### The linear thermal expansion coefficient at 300 K of crystals of space group P2_1/c: a screening

The task: among 8 crystals of space group P2_1/c, find a crystal with a linear thermal expansion coefficient at 300 K of 7.45 ×10⁻⁶/K, within 0.09 ×10⁻⁶/K. VASP 6.6.1 with PBEsol calculates one candidate after another. We know the formation energy of each candidate from earlier calculations, and the table shows these values.

| candidate | formation energy (eV/atom) |
|---|---|
| HfSe2 | -1.2218 |
| HfO2 | -3.6886 |
| FeAsS | -0.5986 |
| CdP4 | -0.0755 |
| TiO2 | -3.1404 |
| PdPtAs4 | -0.4548 |
| ZrO2 | -3.5698 |
| HfS2 | -1.5529 |

Earlier results for crystals of space group P2_1/c show that those with a higher formation energy mostly have a larger linear thermal expansion coefficient at 300 K, and this guides the choice of the next candidate.

1. The first candidate, HfO2, gives 5.44 ×10⁻⁶/K.
2. The value falls short, so the search moves to a higher formation energy. HfSe2, at -1.2218 eV/atom, returns 7.42 ×10⁻⁶/K.

With this result, the search has found the crystal it needs.